Using Tersoff in LAMMPS, the biaxial strain in the (001) plane was adjusted from run to run to bring the maximum zone-centre phonon frequency without LO shift of SiGe (Pmma) to 518.3 cm⁻¹, within 0.8 cm⁻¹. The available settings are limited to -1, -0.5, 0, +0.5 and +1 %.

Starting at +0.5 %, the value obtained is 507.1 cm⁻¹. The value is below the target. With only one point the direction is unclear, so −0.5 % is tried next, giving 514.9 cm⁻¹. From a linear estimate the target should lie at roughly −0.94 %. The run is made at −1 %, the closest available setting, and returns 518.8 cm⁻¹. This meets the target within the tolerance, and the search finished after three runs.